Target electron affinity within a set of films that contain aluminium

Among 9 films that contain aluminium, one is sought whose electron affinity equals 4.952 eV to within 0.050 eV. Calculations with PBEsol in VASP are made for a single candidate at a time. The candidates and their band gap, as obtained in earlier calculations, are tabulated below.

```
candidate           crystal structure                     film  band gap (eV)
Al3InO6(100)                        –  12 Å, In at the surface            3.1
Al2Ga3As5(11-20)                  R3m                    8.0 Å            0.9
AlGa2P2N(11-20)                  P3m1                    3.6 Å            2.2
AlIn2As3(100)                    Imm2                    8.4 Å            1.1
Al3GaIn2N6(10-10)                   –   9 Å, In at the surface            1.2
Al2Ga2InSb5(11-20)                R3m                    8.8 Å            0.6
AlGa3As3P(11-20)                  R3m                    6.0 Å            0.2
AlIn2Sb3(100)                   I-4m2                    4.5 Å            1.0
Ga3AlAs4(11-20)                   R3m                    6.0 Å            0.2
```

Earlier results for films that contain aluminium show that those with a larger band gap mostly have a smaller electron affinity, and this guides the choice of candidates.

A first calculation, for Al3GaIn2N6(10-10), returns 4.015 eV.

The value falls short of the target, so the next candidate should have a smaller band gap. AlGa3As3P(11-20), at 0.2 eV, gives 4.999 eV.

This crystal is therefore the one being looked for.